## The biaxial strain in the (0001) plane at which Ga2O3 (R-3c) attains a given minimum direct gap

At what biaxial strain in the (0001) plane does the minimum direct gap of Ga2O3 (R-3c) come to 5.025 eV, within 0.050 eV? This is settled by calculations with HSE06@PBE in GPAW. Structural relaxation had been carried out separately, with r2SCAN. No settings other than -2.4, -1.2, 0, +1.2 and +2.4 % were accessible to the calculations.

A first calculation at 0 % gives 4.731 eV.

With the value too low and only one run so far, a second run at -1.2 % is needed. It yields 4.900 eV.

By a linear estimate from the last two runs, the target lies at about -2.1 %. The nearest setting, -2.4 %, yields 5.052 eV.

The result meets the target of 5.025 eV within the tolerance, so the search stops here.